### Which of the crystals of two elements has the wanted density

Which of 17 crystals of two elements has a density of 5.11 g/cm³, within 0.40 g/cm³? The density is calculated for one candidate at a time. The calculations use LAK in VASP.

The table lists the mean atomic mass of each candidate. These values are already known.

| candidate | structure | mean atomic mass (u) |
|---|---|---|
| WMo | CsCl type | 139.90 |
| IrRu | R-3m | 146.64 |
| FeNi3 | Cu3Au type | 57.98 |
| PbF2 | fluorite | 81.73 |
| VC | P6_3/mmc | 31.48 |
| AlAs | zinc blende | 50.95 |
| HgSe | zinc blende | 139.78 |
| Si5C3 | P3m1 | 22.06 |
| HfSe | WC type | 128.73 |
| WSb2 | Pa-3 | 142.45 |
| CsK | CsCl type | 86.00 |
| Al2O3 | R3m | 20.39 |
| Mg2Pb | CdI2 type | 85.27 |
| Cu2O | Pn-3m | 47.70 |
| In2O3 | R3m | 55.53 |
| SiGe | P3m1 | 50.36 |
| MgAu | CsCl type | 110.64 |

Earlier results cover crystals of two elements. In them, the density is mostly higher where the mean atomic mass is higher. This helps decide which candidate to try.

First comes WMo. Its result is 14.16 g/cm³.

This lies above the target. A lower mean atomic mass should help. Cu2O is taken next, with a mean atomic mass of 47.70 u. The result is 5.82 g/cm³.

A straight line through the last two results puts the target at a mean atomic mass of about 39.85 u. Among the crystals left, VC comes nearest, at 31.48 u. It gives 4.85 g/cm³.

That is close enough to 5.11 g/cm³. So this crystal is the answer. It took three runs.